Calculations with PBE+D3(BJ), run in GPAW 26.7.0, were set up to find the biaxial strain in the (001) plane at which the mean nearest-neighbour distance of ZrHf2SnS8 (P2/m) reached 2.567 Å, give or take 0.001 Å. Only a fixed set of settings was available for the simulations: 0, +1.2, +2.4 and +3.6 %.

The search began at 0 %, which gave 2.548 Å. With the current value too low, the search drew on a basic fact: stretching a crystal usually moves its atoms apart. Following it, the next run was made at +1.2 % and gave 2.557 Å.

The last two runs, joined by a straight line, pointed to roughly +2.5 %. At +2.4 %, the closest setting on offer, the result was 2.567 Å. That settled it. The result lay within the tolerance, and three runs had been enough.

All of these runs are collected in the following table, in the order they were carried out.

```
strain (%)  mean nearest-neighbour distance (Å)
0                                         2.548
1.2                                       2.557
2.4                                       2.567
```